## Locating the thickness of a film with (110) faces that yields a desired surface energy for AlSb (zinc blende)

The aim is a surface energy of 0.551 J/m² (tolerance 0.001 J/m²) for AlSb (zinc blende), to be reached by varying the thickness of a film with (110) faces. Calculations use PBE in VASP. The accessible settings are restricted to 4.4, 8.8, 13.2 and 17.6 Å.

We start at 13.2 Å and obtain 0.548 J/m².

Too low, but a single point leaves the direction open, so a second run follows at 17.6 Å. It yields 0.551 J/m². This value falls inside the tolerance, which concludes the search.